The target is a shear modulus of 70 GPa, within 2 GPa. The candidates are 12 crystals that contain iron. Each run uses SevenNet-l3i5 in SevenNet on one candidate.

The table shows the volume per atom for each candidate. These values were obtained in earlier calculations.

```
candidate          volume per atom (Å³)
RbKFe4As4 (Cmmm)                 20.498
FePd2Pt (Fmmm)                   14.561
FeSi (P2_13)                     11.018
V6FePt (Pm-3)                    13.125
VFeNi3Pd3 (P-4m2)                12.873
Fe4Co3Ni (Pmm2)                  11.143
Mg2FeNiF8 (Immm)                 11.732
FeNi4Pt2 (R-3m)                  12.716
Fe7Ru (Im-3m)                    11.633
Fe2RuSn (F-43m)                  14.591
Fe3CoB4 (Pm)                      7.965
Fe2CoPt (P4/mmm)                 12.454
```

Within crystals that contain iron, the shear modulus is mostly lower where the volume per atom is larger. This rule from earlier results directs the search.

Fe7Ru is calculated first. It gives 57 GPa. The value is below the target. The next candidate should have a smaller volume per atom. FeSi has 11.018 Å³, and it gives 69 GPa. This value is close enough to the target. No further crystal is checked.